### Finding the thickness of a film with (10-10) faces at which TaW2 (CdI2 type) reaches a target mean nearest-neighbour distance

This section determines which thickness of a film with (10-10) faces brings the mean nearest-neighbour distance of TaW2 (CdI2 type) to 2.699 Å within 0.009 Å, using PBE in the unnamed plane-wave code. Calculations are available only at 3.9, 7.9, 11.8 and 15.8 Å.

The first run, at 7.9 Å, gives 2.617 Å. A value below the target after one run leaves the direction open, so the next run is placed at 3.9 Å. The result is 2.507 Å. Reversing the direction of the last step, the next run at 15.8 Å gives 2.695 Å. This meets the target 2.699 Å within the tolerance, and no further run is needed.

The table below lists all runs described above in the order in which they were carried out.

```
thickness (Å)  mean nearest-neighbour distance (Å)
7.9                                          2.617
3.9                                          2.507
15.8                                         2.695
```